Calculations with GFN1-xTB in tblite are used to find, among 10 crystals of space group Imm2 that contain phosphorus, one whose mean nearest-neighbour distance is 2.4228 Å within 0.0030 Å. Candidates are taken one at a time. Each candidate is listed below together with its mean atomic mass, which is already known.

```
candidate    mean atomic mass (u)
AlIn4P5                      64.1
Al3Ga2As3P2                  50.7
Al3In2P5                     46.5
Ga2InAsP2                    65.2
Al3AsP2                      36.3
Al2In3P5                     55.3
B4P3N                        18.8
AlGa2As2P                    57.9
AlGa4As4P                    63.7
Al4GaP5                      33.3
```

In earlier results for crystals of space group Imm2 that contain phosphorus, a larger mean nearest-neighbour distance was mostly found where the mean atomic mass was higher. This relation, limited to crystals of space group Imm2 that contain phosphorus, is used to select candidates.

Beginning with Al3AsP2, the result is 2.3885 Å. This is too low, so the next candidate has a higher mean atomic mass: Al3In2P5, with 46.5 u. It gives 2.4213 Å. The search therefore ends here, after two runs, with this crystal as the answer.